Which share of S replaced by Te gives HfSn3S8 (single layer) a lattice parameter a of 3.6304 Å? We accept any result within 0.0080 Å. To find out, we run PBEsol calculations in VASP 6.6.1. Keep in mind that only a few settings are available. They are 0, 25, 50, 75 and 100 %.

Let us start with 50 %. The result is 3.7392 Å.

The target is lower than this. With only one run, the direction is unknown. So we also calculate at 100 %, which yields 3.8588 Å.

From the last two runs, a linear estimate gives about 5 %. The nearest available setting is 0 %. It yields 3.6267 Å.

The target is reached at 0 %. The calculated value there is 3.6267 Å. We used three runs in total.